For BaTiO3 (cubic perovskite), which pressure gives a volume per atom of 12.82 Å³ within 0.02 Å³? Calculations with PBE in VASP answer this. Runs are possible at 0, 2, 4 and 6 GPa only.

The first run is at 0 GPa. It gives 13.12 Å³. Current result: too high. From physics, pressure lowers the volume per atom. So the search moves to 4 GPa. Result: 12.82 Å³. The result is close enough to 12.82 Å³. The search ends here, after two runs.